### Finding the pressure at which BaAl2PbO6 (R32) reaches a target density

To locate the pressure at which BaAl2PbO6 (R32) attains a density of 7.73 g/cm³ within 0.05 g/cm³, we performed PET-OMAD-S calculations in UPET 0.3.1 at several settings. Only the settings 0, 3, 6 and 12 GPa are admissible in the runs, which means that the search proceeds over these values alone.

The first run, at 0 GPa, gives 7.31 g/cm³. As the current result is too low and pressure raises the density, the search continues on the side this indicates, with 3 GPa. That run gives 7.45 g/cm³. The change moved the value toward the target without reaching it. The next run is therefore made further on, at 6 GPa, and yields 7.58 g/cm³. A linear estimate based on the two latest runs puts the target near 9.5 GPa. Running at 12 GPa, the nearest available setting, we obtain 7.82 g/cm³. No available setting meets the tolerance. The target of 7.73 g/cm³ lies between the results for the neighbouring settings 6 GPa and 12 GPa, but neither comes close enough. The closer of the two is 12 GPa, with 7.82 g/cm³, and a straight line between the two results reaches the target at about 9.8 GPa.